Using the unnamed code with HSE06, I determine at which thickness of a film with (10-11) faces the surface energy of ZnGeO3 (R-3) is 1.373 J/m², to within 0.004 J/m². The protocol allows runs at 4.1, 8.2, 12.4 and 16.5 Å and at no other settings.

I start at 16.5 Å. The result is 1.395 J/m². 8.2 Å is my second choice: the first run sat at one end of the available settings and returned a value that was too high, so the remaining options all lie on one side. The run with 8.2 Å gives 1.373 J/m². With this the target is met, and I close the search after two runs.